Finding which of the 11 crystals of space group R-3 has a maximum zone-centre phonon frequency without LO shift of 686 cm⁻¹, within 7 cm⁻¹, meant calculating the candidates one after the other, which I did with MACE-MPA-0+D3(BJ) in MACE. Each candidate's bulk modulus was already available from earlier calculations, and the table below lists them.

| candidate | bulk modulus (GPa) |
|---|---|
| Ba6Na2BiAsO12 | 77 |
| InGeTe3 | 29 |
| TaNbAg2O6 | 180 |
| Ce2AlGaO6 | 178 |
| ScSiSe3 | 35 |
| La2SnPbO6 | 83 |
| Al3InO6 | 176 |
| LaTaSn2O6 | 79 |
| CaZrO3 | 121 |
| NbCuO3 | 129 |
| YAl3O6 | 172 |

The choice was guided by earlier results for crystals of space group R-3, where those with a higher bulk modulus mostly also have a higher maximum zone-centre phonon frequency without LO shift.

I started with ScSiSe3, whose maximum zone-centre phonon frequency without LO shift came out at 563 cm⁻¹. To bring the value up, the next candidate needed a higher bulk modulus, so I took La2SnPbO6 (83 GPa), which gave 571 cm⁻¹. The value fell short, so I went on to NbCuO3, whose bulk modulus of 129 GPa is higher. It came out at 675 cm⁻¹. That is too low, so next I took a crystal with a higher bulk modulus: YAl3O6, whose bulk modulus is 172 GPa. It gave 685 cm⁻¹. That makes this crystal the one being looked for, and the search stops here.